Out of 14 crystals that contain yttrium, which one has a formation energy of -2.766 eV/atom (within 0.100 eV/atom)? To find out, we calculated the formation energy for the candidates one after the other, using PBEsol in VASP. The table below lists the mean nearest-neighbour distance of each candidate, taken from earlier calculations.

| candidate | mean nearest-neighbour distance (Å) |
|---|---|
| Y2Sc4InN7 (I4mm) | 2.220 |
| Y2GaInO6 (P-6m2) | 2.059 |
| Y6ScGaN8 (R-3m) | 2.354 |
| Cs2YAsSe (P-6m2) | 3.112 |
| YSc4In2N7 (Cm) | 2.244 |
| Y2CuS4 (I4/mmm) | 2.444 |
| YSc2Al2N5 (I4mm) | 2.082 |
| LaYAl2O6 (R3) | 2.005 |
| La3YSe4 (Pm-3m) | 2.974 |
| YPd2Pb (Heusler) | 2.937 |
| YPb2PS6 (Fm-3m) | 2.471 |
| YAl2In2N5 (I-4m2) | 2.030 |
| YCu2Sn (Heusler) | 2.831 |
| LaYO3 (P2_1/m) | 2.273 |

To pick candidates, we used a trend from earlier results for crystals that contain yttrium. There, a larger mean nearest-neighbour distance mostly comes with a higher formation energy.

For Y2Sc4InN7, our first candidate, we get a formation energy of -1.655 eV/atom. This is higher than we want, so we went to LaYAl2O6, whose mean nearest-neighbour distance of 2.005 Å is smaller. We get -3.191 eV/atom. A straight line through the last two results puts the target at a mean nearest-neighbour distance of about 2.064 Å. Of the candidates left, Y2GaInO6 comes nearest (2.059 Å), and it gives -2.743 eV/atom. That is close enough, so this is the one.